# Number of layers and the minimum direct gap of SnPbO2 (P4/nmm)

This section determines, by r2SCAN+D3(BJ) calculations in VASP, the number of layers for which the minimum direct gap of SnPbO2 (P4/nmm) is 2.566 eV, within 0.050 eV. Structural relaxation preceded these calculations and was performed with PBE+D3(BJ). No settings other than 1, 2, 3 and 5 layers are accessible to calculation.

A first calculation at 1 layer gives a value of 2.937 eV.

At the limit of the range the value obtained was higher than required. The search therefore moves inward to 2 layers, for which the calculation gives 2.580 eV. As this is within the tolerance of the target value, no further runs were made. The search required two runs.